The task is to find the pressure at which the volume per atom of BaSrZr2O6 (P4/mmm) reaches 14.039 Å³, within 0.020 Å³. Calculations with r2SCAN in GPAW answer this. Calculations are available only at 0, 1.5, 3, 4.5 and 6 GPa.

The search starts at 0 GPa. The result is 14.523 Å³. A result that is too high calls for a change of setting. The change is chosen because pressure lowers the volume per atom. 3 GPa is taken next. It yields 14.269 Å³. A linear estimate gives about 5.7 GPa. The run is made at 6 GPa, as close as the settings allow. The result is 14.037 Å³. This is within the tolerance. The search ends here.